## The volume per atom across crystals that contain carbon and the search for a desired value

To identify, among 11 crystals that contain carbon, a crystal with a volume per atom of 15.5 Å³ to within 0.2 Å³, PBE+U calculations in VASP are carried out for one candidate after another.

Each candidate's mean atomic mass is known from the outset and appears in the table that follows.

```
candidate,structure,mean atomic mass (u)
Fe4B3C3O15,R3,21
EuNi3C,Imma,68
EuLuWC2,Pnma,107
EuCoC4,Pbam,43
EuCo4C,P6/mmm,67
EuTmMnC2,Pnma,80
MnPbCO4,Pnma,48
Na2Co2C2O7,Cc,23
GdCr10Ga3C,Fmm2,60
GdAl3BC2,P6_3mc,39
EuPt2C,P6_222,139
```

Among crystals that contain carbon, a higher mean atomic mass has generally gone together with a larger volume per atom in earlier results. The search makes use of this.

The first candidate is EuCoC4, whose volume per atom comes out at 10.9 Å³.

This is too low, so a crystal with a higher mean atomic mass is taken next: EuLuWC2, whose mean atomic mass is 107 u. It gives 17.8 Å³.

A linear estimate places the target at a mean atomic mass of about 86 u, and the remaining candidate nearest to it is EuTmMnC2, whose mean atomic mass is 80 u. Its result is 16.3 Å³.

On a linear estimate from the last two results, the target corresponds to a mean atomic mass of roughly 66 u. The closest remaining candidate is EuCo4C, at 67 u, which yields 12.6 Å³.

The two most recent results, taken as lying on a straight line, indicate a mean atomic mass of approximately 77 u. EuNi3C, with 68 u, is closest to this and yields 14.0 Å³.

The results so far, read alongside the rule that has steered the search, suggest that the desired crystal should have a mean atomic mass between 68 u and 80 u. No untried candidate lies in this interval, so the search ends here after five runs, the closest result having been 16.3 Å³, for EuTmMnC2.